I look for the biaxial strain in the (010) plane at which the strain normal to the plane of MgZnO2 (Pm) comes to -2.4 %, within 0.2 %, using rigid-ion Morse in LAMMPS. I could only run the calculations at -2, -1, +1 and +2 %.

Starting at -2 %, I get 2.6 %. The last result was too high. Since a crystal that is stretched in a plane usually gets thinner across it, the target lies toward +1 %, and that run gave -1.2 %. The last two runs, joined by a straight line, point to about +1.9 %. I take +2 % as the nearest setting and obtain -2.3 %. This falls within the tolerance, so I ended the search.

For reference, here are all of these runs in the order in which I carried them out.

| strain (%) | normal strain (%) |
|---|---|
| -2 | 2.6 |
| 1 | -1.2 |
| 2 | -2.3 |